## Which biaxial strain in the (0001) plane brings the in-plane stress of Ru6SiGe2 (P-6) to its target value

The question for this part of the work was at what biaxial strain in the (0001) plane the in-plane stress of Ru6SiGe2 (P-6) comes to −3.57 GPa, within 0.50 GPa. We answered it with LDA calculations in SIESTA 5.4.2. The set of settings we were able to run comprises -1, -0.5, +0.5 and +1 % and nothing else.

A first run at −0.5 % yielded −2.23 GPa. The value obtained so far was too high, and since more stretching needs more tensile stress, the search moved to −1 %, which gave −4.49 GPa. With the neighbouring settings −1 % and −0.5 % bracketing the target of −3.57 GPa but neither result within the tolerance, the search concluded without success. Of the two, −1 % came nearest, at −4.49 GPa. Linear interpolation between them gives an estimate of about −0.80 %.